### SrMgS2 (R-3m): adjusting the strain along [11-20] under uniaxial stress to obtain a set volume per atom

For SrMgS2 (R-3m), the strain along [11-20] under uniaxial stress was varied to bring the volume per atom to 22.261 Å³, within 0.020 Å³. Each run was a PET-MAD-S 1.6 calculation in UPET 0.3.1. Because runs were possible at -1, 0, +1 and +2 % only, the search was restricted to this set of settings.

I started at +2 %, which gave 22.459 Å³. At this point the value was too high. From physics, stretching a crystal usually gives it more volume. Following this, +1 % was run next and gave 22.355 Å³. A linear estimate from the last two runs put the target at about +0.1 %. The closest setting available was 0 %, and the run there gave 22.255 Å³. This met the target: at 0 %, the value was 22.255 Å³, after three runs in total.